### Matching a wanted Young's modulus within crystals of four elements

Which of 13 crystals of four elements has a Young's modulus of 49 GPa, within 6 GPa? The Young's modulus is calculated with SevenNet-l3i5 in SevenNet, one candidate at a time.

The table below gives the mean nearest-neighbour distance of every candidate. These values come from earlier calculations.

```json
[
  {"candidate": "Rb2KCrF6 (Fm-3m)", "mean nearest-neighbour distance (Å)": 2.262},
  {"candidate": "Zn2CdHgS4 (P3m1)", "mean nearest-neighbour distance (Å)": 2.437},
  {"candidate": "HfRuPb2O6 (C2/m)", "mean nearest-neighbour distance (Å)": 2.138},
  {"candidate": "Hf4Al2CN (P-3m1)", "mean nearest-neighbour distance (Å)": 2.431},
  {"candidate": "SrCaMg4Bi4 (P2/m)", "mean nearest-neighbour distance (Å)": 3.039},
  {"candidate": "MgZnGe2O6 (R3)", "mean nearest-neighbour distance (Å)": 1.924},
  {"candidate": "Mg2ZrSnO6 (P4/mmm)", "mean nearest-neighbour distance (Å)": 2.195},
  {"candidate": "La2ZrPbO6 (R-3)", "mean nearest-neighbour distance (Å)": 2.224},
  {"candidate": "LaTi2BiO6 (P4/mmm)", "mean nearest-neighbour distance (Å)": 2.129},
  {"candidate": "Cd2Hg2SeS3 (Cm)", "mean nearest-neighbour distance (Å)": 2.603},
  {"candidate": "RbLaSn2O6 (P4/mmm)", "mean nearest-neighbour distance (Å)": 2.219},
  {"candidate": "HgGeSnO (R3m)", "mean nearest-neighbour distance (Å)": 2.279},
  {"candidate": "Ba4Mg2P3Cl3 (C2/m)", "mean nearest-neighbour distance (Å)": 2.782}
]
```

Earlier work on crystals of four elements shows a trend. A larger mean nearest-neighbour distance mostly comes with a lower Young's modulus. The next candidate is chosen with this in mind.

First comes HfRuPb2O6. Its result is 122 GPa. The value exceeds the target. A larger mean nearest-neighbour distance is called for. Zn2CdHgS4 has 2.437 Å and gives 51 GPa. This is the crystal that was looked for. The search took two runs.